The task is to pick from 9 crystals that contain zinc the one whose minimum direct gap comes within 0.1 eV of 1.7 eV. Calculations with PBE in Quantum ESPRESSO are run for one candidate at a time. The formation energy of every candidate is already known from earlier calculations, and the values are collected in the following table.

| candidate | structure | formation energy (eV/atom) |
|---|---|---|
| Zn2In2O5 | P6_3/mmc | −1.4302 |
| ZnHgSnTe3 | P3m1 | −0.1864 |
| MgZn4Se5 | R3m | −0.8061 |
| ZnCdHgS3 | Cm | −0.5174 |
| Y2ZrZnO6 | P2_1/c | −3.0534 |
| Zn3Cd4Te6Se | R3m | −0.4591 |
| MgZnGe2O4 | Pm | −1.5035 |
| Zn5Cd3O8 | Pm | −1.2334 |
| ZnCdHgS3 | P3m1 | −0.5154 |

For crystals that contain zinc, earlier results indicate that formation energy and minimum direct gap mostly run against each other. A higher formation energy tends to mean a smaller value of minimum direct gap, and we let this steer the search. Beginning with Zn5Cd3O8, we find 0.2 eV. The value lies below the target, so the next candidate should have a lower formation energy. We take Y2ZrZnO6, with −3.0534 eV/atom, and obtain 2.8 eV. This is too high, so we turn to a crystal with a higher formation energy: MgZnGe2O4, whose formation energy is −1.5035 eV/atom. It gives 2.4 eV. The value lies above the target, so the next candidate should have a higher formation energy. We take Zn2In2O5, with −1.4302 eV/atom, and obtain 0.7 eV. Having completed four runs, we can state the outcome of the exercise. The rule of the search, read against the results obtained, requires a formation energy between −1.5035 eV/atom and −1.4302 eV/atom if the crystal is to reach 1.7 eV. Since none of the remaining candidates has a formation energy in that range, the search stops here without a match, the nearest result being 2.4 eV for MgZnGe2O4.